The question is which of 15 crystals of space group I4_1/amd has a c-axis product of resistivity and mean free path of 14.3 ×10⁻¹⁶ Ω m², to within 1.0 ×10⁻¹⁶ Ω m². We answer it with PBEsol calculations in VASP 6.6.1, one candidate at a time.

For each candidate, the volume per atom is known from earlier calculations and appears in the table below.

| candidate | volume per atom (Å³) |
|---|---|
| FePt | 13.4 |
| Al | 18.8 |
| LaGa2 | 23.0 |
| Ti2N | 12.3 |
| FeCo | 10.8 |
| FeNi | 10.8 |
| CaSi2 | 20.0 |
| LiAg | 15.5 |
| TiAg | 16.6 |
| LaGe2 | 23.2 |
| SrSi2 | 22.1 |
| W2N | 11.9 |
| Si | 15.0 |
| AlAg | 16.2 |
| LaSi2 | 21.0 |

In earlier results for crystals of space group I4_1/amd, the c-axis product of resistivity and mean free path is mostly larger where the volume per atom is larger. This guides which candidate we examine next.

Starting with TiAg, we find a c-axis product of resistivity and mean free path of 9.1 ×10⁻¹⁶ Ω m². To bring the value up, we select Al, whose volume per atom of 18.8 Å³ is larger, and obtain 4.3 ×10⁻¹⁶ Ω m². The result for Al moves away from the target, against the rule of thumb, so volume per atom alone does not determine the outcome. We continue the search. Being below the target, this points to a crystal with a larger volume per atom, and LaGe2, at 23.2 Å³, yields 14.3 ×10⁻¹⁶ Ω m². This crystal is the one sought, and the search ends.